## Effective hole mass of CsLi3S2 (P-3m1) as a function of share of Li replaced by Au

Calculations with mBJ, performed in VASP, are used to determine the share of Li replaced by Au at which CsLi3S2 (P-3m1) attains an effective hole mass of 1.441 mₑ, within 0.100 mₑ. The structures used here had been relaxed previously with a separate method, PBE. The setting can take only the values 0, 33.3, 66.7 and 100 %, and no others are available for calculation.

Starting at 33.3 %, the calculation gives 2.401 mₑ. This value is too high, and a single run does not show which way to go. A second run is therefore made at 0 %, giving 3.443 mₑ. A linear estimate from the last two runs places the target near 64 %. The closest available setting is 66.7 %, which gives 1.481 mₑ. This satisfies the tolerance. In total the search comprised three runs.